**The biaxial strain in the (001) plane that gives ZnBeTe2 (P-4m2) a chosen maximum zone-centre phonon frequency without LO shift**

At which biaxial strain in the (001) plane does the maximum zone-centre phonon frequency without LO shift of ZnBeTe2 (P-4m2) reach 483.55 cm⁻¹? A deviation of 1.00 cm⁻¹ is allowed. The runs use PBEsol in VASP. The settings at which a calculation may be performed are restricted to -1.5, -0.75, 0, +0.75 and +1.5 %.

The first run is at 0 %. It gives 471.70 cm⁻¹. The value is below the target. The direction is not yet known. A second run at +0.75 % gives 464.35 cm⁻¹. A straight line through the last two runs reaches the target at about -1.21 %. The nearest available setting is -1.5 %. It gives 483.54 cm⁻¹. This result is within the tolerance. In total the search used three runs.